This search looks for the biaxial strain in the (001) plane that brings the volume per atom of NbVO4 (Pmmm) to 11.416 Å³, with a tolerance of 0.010 Å³, using PBE calculations run in VASP. We were able to run the calculations at 0, +0.5, +1 and +1.5 %, and at no other settings.

We begin at 0 %, which yields 11.167 Å³. With the value too low, the choice of the next setting follows from the fact that stretching a crystal usually gives it more volume. Accordingly, +0.5 % is tried next, and it yields 11.252 Å³.

From a straight line through the latest two values, the target falls at roughly +1.46 %. Running the nearest setting, +1.5 %, gives 11.422 Å³. The search is therefore complete after three runs.